# Control of the share of Te replaced by S to set the lattice parameter a of ZrSnTe4 (single layer)

We determine the share of Te replaced by S at which the lattice parameter a of ZrSnTe4 (single layer) reaches 3.9088 Å within 0.0100 Å, using PBEsol calculations in the unnamed code. Calculations are available only at the following settings: 0, 25, 50, 75 and 100 %.

The search starts at 100 %, giving 3.6293 Å. An extreme setting was tried first. Its result was too low, which leaves only the settings on one side of it. Of these, 50 % is run next and gives 3.7126 Å.

The target is not yet reached, though the direction is correct. At 0 % the result is 3.9101 Å. This agrees with the target within the tolerance. The search ends after three runs. An interpolated value of about 0.3 % corresponds to exactly 3.9088 Å.

For reference, the full set of runs is tabulated below in order of execution.

```
share replaced (%),a (Å)
100,3.6293
50,3.7126
0,3.9101
```